To find a crystal among 10 crystals of space group R3c whose band gap equals 2.4 eV within 0.1 eV, we calculated the band gap candidate by candidate using LDA in PySCF 2.15.1. The structures entering the calculations were taken from an earlier relaxation with PBEsol.

The known values of the mean atomic mass for the candidates are collected in the following table.

| candidate | mean atomic mass (u) |
|---|---|
| GaInO3 | 46.51 |
| AlGaO3 | 28.94 |
| Li3BiTe3 | 87.51 |
| Li3BiSe3 | 66.67 |
| AlInO3 | 37.96 |
| Li3BiS3 | 46.57 |
| BiFeO3 | 62.56 |
| Au3AsS3 | 108.86 |
| RuBiO3 | 71.61 |
| SrZrO3 | 45.37 |

Since earlier results for crystals of space group R3c show that a smaller band gap is mostly found where the mean atomic mass is higher, the search was directed accordingly. The initial calculation, for GaInO3, gives 1.6 eV. As the value lies below the target, the search continued with AlGaO3, which has a lower mean atomic mass of 28.94 u and gives 3.8 eV. Going by a linear estimate through the last two results, the target lies at a mean atomic mass near 40.12 u. Among the remaining crystals, AlInO3 is closest with 37.96 u, and it gives 2.3 eV. Its value matches the target of 2.4 eV within the tolerance, so this is the crystal that was sought.